# Locating the biaxial strain in the (001) plane at which Sn (diamond) attains a given mean nearest-neighbour distance

Using PBE+D3(BJ) in CP2K 2026.2, we determined the biaxial strain in the (001) plane required for the mean nearest-neighbour distance of Sn (diamond) to equal 2.8655 Å within 0.0010 Å. Runs are available at -1, -0.5, 0, +0.5 and +1 % and at no other settings.

The first run was performed at 0 % and gave 2.8561 Å.

The next setting, +0.5 %, was selected on physical grounds: the value so far was too low, and stretching a crystal usually moves its atoms apart. This run gave 2.8610 Å.

A linear estimate based on the last two runs places the target near +0.96 %. We therefore calculated at +1 %, the closest available setting, and obtained 2.8660 Å.

With this value inside the tolerance, the search was concluded.